Goal: an ionisation energy of 9.162 eV, within 0.060 eV, among 12 single layers. Candidates are calculated singly with HSE06 in VASP 6.6.1. All calculations start from structures that had been relaxed with r2SCAN.

The band gap of every candidate is already known from earlier calculations. The table lists these values.

| candidate | band gap (eV) |
|---|---|
| TiSeS | 1.44 |
| Mo2TeSe3 | 1.82 |
| Bi2Sb4Te6Se3 | 1.01 |
| Bi2Sb4Te3Se6 | 1.12 |
| Zr2Se3S | 1.41 |
| B2AsN | 2.16 |
| ZrHfSn2Se8 | 1.32 |
| Sc4Te3Se3 | 1.28 |
| Ga2SeS | 3.09 |
| CaMg2Cl6 | 7.10 |
| MgI2 | 4.63 |
| CdBi2Te4 | 1.25 |

Guide for the search: in earlier results for single layers, a larger band gap mostly came with a higher ionisation energy.

1. First comes TiSeS, whose ionisation energy is 6.945 eV.
2. The result is too low. With a larger band gap of 4.63 eV, MgI2 is next and gives 7.135 eV.
3. Too low, so we move to a larger band gap. For CaMg2Cl6, with 7.10 eV, the result is 9.198 eV.

This crystal is the one sought, and the search ends.